# Finding the biaxial strain in the (10-10) plane at which YZnGaO4 (R3m) reaches a set density

Goal: the biaxial strain in the (10-10) plane at which the density of YZnGaO4 (R3m) reaches 5.280 g/cm³, within 0.008 g/cm³. Calculations use SevenNet-0 in SevenNet 0.13.0. Calculations can be done for -1.6, -0.8, 0, +0.8 and +1.6 % and for no other settings.

The first run is at 0 %. It gives 5.350 g/cm³.

Current value: too high. Since stretching a crystal usually lowers its density, the search moves toward +0.8 %. The run at +0.8 % gives 5.312 g/cm³.

A straight line through the last two runs reaches the target at about +1.47 %. The nearest available setting is +1.6 %. It gives 5.275 g/cm³.

This is close enough. The search is complete after three runs.